At which share of As replaced by P does the maximum zone-centre vibration frequency of ZnInAsTe (R3m) come to 231.5 cm⁻¹, within 5.0 cm⁻¹? This is answered with calculations in the unnamed code, using HSE06. Runs can be carried out at 0, 33.3, 66.7 and 100 % and at no other settings.

The search starts at 100 %. The result is 337.9 cm⁻¹. With the starting setting at the edge of what is available and its result above the target, the search can only proceed in one direction. It moves to 33.3 %, where the calculation returns 318.9 cm⁻¹. The last step went the right way but not far enough. The next run is at 0 %, further on. It gives 229.8 cm⁻¹. The result lies within the tolerance. The search took three runs in total.